The task: find the pressure at which GeSnCS (R3m) has a lattice parameter a of 4.039 Å, to within 0.007 Å. Each run is a PBEsol calculation in GPAW 26.7.0. The choice is limited to 0, 4, 8 and 16 GPa, the only settings at which runs can be made.

Start with 16 GPa: the result is 3.895 Å.

Because pressure usually shortens the lattice parameters, a value that is too low points to 8 GPa. That run gives 3.947 Å.

That step went the right way but not far enough, so we go on to 4 GPa. It gives 3.985 Å.

A straight line through the last two runs reaches the target at about −1.7 GPa. The nearest available setting is 0 GPa, which gives 4.036 Å.

The result is within the tolerance, so no more runs are needed. The search took four runs.